Calculations with MACE-MPA-0 in MACE 0.3.16 were run on one candidate at a time to find which of 11 crystals of space group P-6 had a bulk modulus of 47 GPa, within 9 GPa. Earlier calculations had already given volume per atom for every candidate. These values are listed below.

| candidate | volume per atom (Å³) |
|---|---|
| TaNb4VN6 | 11.2 |
| Ni6SiGeSn | 12.8 |
| ZrWN2 | 11.6 |
| V3Al3N8 | 12.8 |
| LaCeBr6 | 31.8 |
| Hf2Ti3CrN6 | 11.1 |
| HfMoCN | 11.9 |
| LiMgPt4 | 15.2 |
| Ti3CrW2N6 | 10.2 |
| Nb3Co3SiGe2 | 14.0 |
| Ca3Cu3SbAsP | 19.9 |

In earlier results for crystals of space group P-6, a lower bulk modulus was mostly found where the volume per atom was larger. This trend guided the search.

The search began with TaNb4VN6, whose bulk modulus came out as 266 GPa. Since the last result exceeded the target, LaCeBr6 was tried next, as its volume per atom of 31.8 Å³ was larger. It gave 24 GPa. The result was below the target, so the next candidate had a smaller volume per atom. This was Ca3Cu3SbAsP (19.9 Å³), which gave 61 GPa. Outcome of the search: no match. Following the results and the rule used to choose candidates, the volume per atom of the wanted crystal was expected to lie between 19.9 Å³ and 31.8 Å³. No untried candidate was in that window. The closest value, 61 GPa, came from Ca3Cu3SbAsP.